Here the question is which of 12 crystals of space group P-3m1 gives a volume per atom of 9.7 Å³. A deviation of 0.2 Å³ is allowed. The volume per atom is calculated candidate by candidate, using PBEsol in VASP 6.6.1.

The table below shows the known mean atomic mass of each candidate.

| candidate | mean atomic mass (u) |
|---|---|
| ZrTi2O6 | 31 |
| MgCd2P2 | 62 |
| NbMnP2 | 52 |
| Sc2GaN3 | 34 |
| Ni2Pd | 75 |
| AlNi4As3 | 61 |
| PdIr5 | 178 |
| TiTaAlC | 67 |
| Cr2Mo2CN3 | 44 |
| ScGaBN3 | 28 |
| Al3CoIr2 | 87 |
| NiSi2 | 38 |

Earlier results for crystals of space group P-3m1 show a trend. Those with a higher mean atomic mass mostly have a larger volume per atom. This guides the choice.

MgCd2P2 is calculated first. The result is 20.1 Å³.

Too high. The next candidate needs a lower mean atomic mass. That is ZrTi2O6, at 31 u. Its result is 9.7 Å³.

This meets the target. The crystal is ZrTi2O6, with 9.7 Å³.